At which strain along [0001] under uniaxial stress does the minimum direct gap of Te (P3_121) reach 0.898 eV, within 0.010 eV? mBJ calculations in VASP answer this. Structures used here come from an earlier relaxation with HSE06. The answer is limited to the computed settings, which are -1, -0.5, 0, +0.5 and +1 %.

Starting at −0.5 %, the run gives 0.844 eV. Too low so far. A second run at −1 % fixes the direction and gives 0.900 eV. This is within the tolerance of the target, and the search ends after two runs.